Goal: find the pressure that brings the change in volume per atom of AlRh (CsCl type) to −2.192 %, give or take 0.200 %. Method: PBEsol, code: VASP. Runs are possible only at 2.5, 5, 7.5 and 10 GPa.

We start at 7.5 GPa and get −3.216 %.

Too low, but one point says nothing about the direction. A second run at 2.5 GPa gives −1.131 %.

A straight line through the last two runs reaches the target at about 5.0 GPa. The nearest setting we can use is 5 GPa, and it gives −2.204 %.

The result lies within the tolerance, and we stop the search at this point.